Target for this search: a volume per atom of 28.6 Å³ for Cu3SbS4 (I-42m), within 0.4 Å³, set by choosing the share of S replaced by Te. The runs are done with PET-OMat-S in UPET. We can run the calculations at 0, 25, 50, 75 and 100 %, and at no other settings.

The search begins at 25 %, which gives 21.7 Å³. Since the value is too low and a single run gives no direction, 75 % is tried next, with a result of 26.1 Å³. Going further in the same direction, the run at 100 % gives 28.6 Å³. With this result inside the tolerance, no further runs are needed.